# Setting the pressure for a target minimum direct gap in MgTe (P6_3mc)

At which pressure does the minimum direct gap of MgTe (P6_3mc) reach 2.354 eV, to within 0.020 eV? Calculations with PBE in VASP answer the question. The available runs cover 0, 1.5, 3 and 4.5 GPa and nothing in between.

The search opens at 3 GPa, where the result is 2.682 eV. The result lies above the target, and one run cannot tell whether to raise or lower the setting. A second run at 4.5 GPa probes this and gives 2.826 eV. The last two results, joined by a straight line, suggest about -0.4 GPa. At 0 GPa, the nearest setting on offer, the value is 2.341 eV. With the target reached within the tolerance, no further runs are needed. In total the search took three runs.